This protocol describes a search through 13 films with (110) faces for an ionisation energy of 5.77 eV, within 0.20 eV. The candidates are calculated one by one with VASP 6.6.1 at the r2SCAN level. The table below lists the band gap of each candidate, known from earlier calculations.

```json
[
  {"candidate": "MgZnO2(110)", "crystal structure": "P4/mmm", "film": "12.7 Å", "band gap (eV)": 1.93},
  {"candidate": "NaLiSiH6(110)", "crystal structure": "F-43m", "film": "7.5 Å", "band gap (eV)": 2.26},
  {"candidate": "SnS2(110)", "crystal structure": "I-42d", "film": "8.1 Å", "band gap (eV)": 2.03},
  {"candidate": "SiGeO4(110)", "crystal structure": "C222_1", "film": "15.0 Å", "band gap (eV)": 4.98},
  {"candidate": "SnPbO3(110)", "crystal structure": "Cmcm", "film": "12.4 Å", "band gap (eV)": 2.16},
  {"candidate": "Li2SiO3(110)", "crystal structure": "Cmc2_1", "film": "4.6 Å", "band gap (eV)": 4.70},
  {"candidate": "BeSiAs2(110)", "crystal structure": "I-42d", "film": "3.8 Å", "band gap (eV)": 1.52},
  {"candidate": "TiO2(110)", "crystal structure": "P4_2/mnm", "film": "13.0 Å", "band gap (eV)": 2.46},
  {"candidate": "ZrO2(110)", "crystal structure": "I4_1/amd", "film": "4.2 Å", "band gap (eV)": 3.24},
  {"candidate": "BeS(110)", "crystal structure": "zinc blende", "film": "5.2 Å", "band gap (eV)": 2.74},
  {"candidate": "MgPb2Te2Se(110)", "crystal structure": "I4mm", "film": "9.4 Å", "band gap (eV)": 1.09},
  {"candidate": "SnPbTe2(110)", "crystal structure": "P4/mmm", "film": "9.5 Å", "band gap (eV)": 0.46},
  {"candidate": "BSbO4(110)", "crystal structure": "I4_1/amd", "film": "4.4 Å", "band gap (eV)": 2.03}
]
```

Among films with (110) faces, a larger band gap mostly goes with a higher ionisation energy, as earlier results show. We use this to choose which candidate to calculate.

We begin with SiGeO4(110). Result: 8.62 eV. The value exceeds the target. A candidate with a smaller band gap is TiO2(110) (2.46 eV), and its result is 7.73 eV. Too high. The next candidate should have a smaller band gap, so we take SnPbTe2(110), whose band gap is 0.46 eV. Result: 4.21 eV. A straight line through the two latest points gives a band gap of about 1.35 eV. The nearest candidate left is BeSiAs2(110) (1.52 eV), which gives 5.85 eV. The search is complete: this is the crystal we were after, found after four runs.